Using Quantum ESPRESSO with PBE, I determine which of 15 phosphorus-doped crystals has a substitution energy of 1.625 eV, to within 0.300 eV, by calculating one candidate after another.

The table below lists the change in volume per atom of each candidate, taken from earlier calculations.

```
candidate  crystal structure                                                                defect  change in volume (%)
CsHSO4                P2_1/c                                             P-doped, cell of 28 atoms                 7.919
Y3C2I                  P-3m1                                             P-doped, cell of 24 atoms                 2.682
CdS                 wurtzite  P-doped, +0.75% biaxial strain in the (0001) plane, cell of 36 atoms                 0.123
Re2MoO9                 Cmmm                                             P-doped, cell of 24 atoms                 5.265
BaTiO3                  Amm2                                             P-doped, cell of 30 atoms                 9.713
Nb2WCN2                 P3m1                                             P-doped, cell of 24 atoms                 3.443
GePb             zinc blende                                             P-doped, cell of 32 atoms                -0.046
LiO                 P6_3/mmc                                             P-doped, cell of 32 atoms                 7.785
PbS                   I4/mmm    P-doped, −0.5% biaxial strain in the (001) plane, cell of 32 atoms                -0.298
HfNbC2                 P-6m2                                             P-doped, cell of 36 atoms                 2.505
Cd2SeS                  P3m1                                             P-doped, cell of 36 atoms                 0.059
AlAs             zinc blende                                             P-doped, cell of 32 atoms                -0.771
HfTiS4                    Pc                                             P-doped, cell of 24 atoms                 0.028
Hf3TiC4                 R-3m                                             P-doped, cell of 32 atoms                 2.628
Na5C3N6                Im-3m                                             P-doped, cell of 28 atoms                 4.078
```

I guide the choice by a trend seen in earlier results for phosphorus-doped crystals: those with a larger change in volume per atom mostly have a higher substitution energy.

1. Run 1: P-doped Cd2SeS, with a substitution energy of 2.165 eV.
2. The value is above the target. I move to P-doped AlAs, whose change in volume per atom is smaller (-0.771 %), and obtain -0.251 eV.
3. From a straight line through the previous two points, I expect the target at a change in volume per atom of roughly -0.127 %. I calculate P-doped GePb (-0.046 %), the nearest one left, and obtain 0.090 eV.
4. Since the result falls short of the target, I choose P-doped HfTiS4, with a larger change in volume per atom of 0.028 %. It yields 1.827 eV.

The result is close enough to 1.625 eV, so this crystal is my answer.